Which biaxial strain in the (001) plane brings the density of Al2InN3 (Cc) to 4.939 g/cm³, within 0.008 g/cm³, was established by successive PBEsol calculations with VASP. Calculations are available only at -2.25, -1.5, -0.75 and 0 %, so the search is confined to these settings.

The search begins at 0 %, where the value is 4.894 g/cm³.

Because stretching a crystal usually lowers its density, a result that is too low points to the side of the range where −1.5 % lies, and the run at that setting gave 4.996 g/cm³.

A linear estimate based on the two most recent runs places the target near −0.66 %, so the next calculation is made at −0.75 %, the closest available setting. It yields 4.944 g/cm³.

The result of 4.944 g/cm³ at −0.75 % lies within the tolerance, and the search ends after three runs.

The following table gathers all of the runs described above, arranged in the order in which they were made.

```
strain (%)  density (g/cm³)
0                     4.894
−1.5                  4.996
−0.75                 4.944
```